The question addressed here is which of 10 crystals that contain antimony reaches a transverse speed of sound of 1.522 km/s, allowing a deviation of 0.080 km/s. Candidates were calculated singly with PBEsol in the unnamed code.

The mean nearest-neighbour distance of each candidate is known from earlier calculations and is listed in the table below.

```
candidate           mean nearest-neighbour distance (Å)
AlGaSbP (Pmm2)                                     2.46
Al6SbAsP4 (Cm)                                     2.40
AuPdSnSb (P3m1)                                    2.75
Y3Sc2InSb6 (P3m1)                                  2.97
In5Sb4As (R3m)                                     2.76
B6Sb5P (P31m)                                      2.12
Ga3In3Sb5As (Cm)                                   2.62
Al2In2SbAs3 (Amm2)                                 2.54
Ga2InSb3 (C222)                                    2.68
Al4Bi3Sb (I4mm)                                    2.81
```

Earlier results for crystals that contain antimony show that those with a larger mean nearest-neighbour distance mostly have a lower transverse speed of sound. This tendency guides the choice of the next candidate. The first candidate is Ga2InSb3, whose transverse speed of sound comes out as 2.135 km/s. The next candidate is Al4Bi3Sb, selected for its larger mean nearest-neighbour distance of 2.81 Å, since the previous value was too high. Its result is 1.562 km/s. The result falls within the tolerance, so this crystal is the one that was looked for, and the search ends after two runs.